At what pressure does the mean nearest-neighbour distance of Ga2InBN4 (P3m1) reach 1.8019 Å, within 0.0010 Å? Calculations with PET-MAD-S 1.6 in UPET were used to find out. Bear in mind that we can only look at 0, 4, 8 and 12 GPa, since those are the settings for which runs can be done here.

The search begins at 12 GPa, which gives 1.7926 Å.

The value so far is too low. Since pressure usually brings the atoms closer together, the next setting to try is 8 GPa, which gives 1.8014 Å.

That is close enough to the target of 1.8019 Å, and the search ends.